**Fe (bcc): matching a target net spin moment per atom through the thickness of a film with (001) faces**

Our goal was a net spin moment per atom of 2.638 μB, within 0.010 μB, for Fe (bcc). The question was which thickness of a film with (001) faces gave this, and we found out by calculation with WC in FLEUR MaX-R8.1. The structures used here came from an earlier relaxation with PBEsol. We restricted ourselves to 5.6, 7, 8.4 and 9.8 Å, because no calculations could be carried out at any other setting.

At 9.8 Å, the first calculation gave 2.403 μB.

We had started at one end of the range, and the result there was already too low. Because no setting lay further out on that side, the search could only continue in the other direction. The next run used 8.4 Å and returned 2.494 μB.

Still short of the target, we kept going in the same direction to 7 Å. The result was 2.534 μB.

That step was in the right direction but too short, so we continued to 5.6 Å. It gave 2.635 μB.

Since this was close enough to the target of 2.638 μB, no further runs were needed.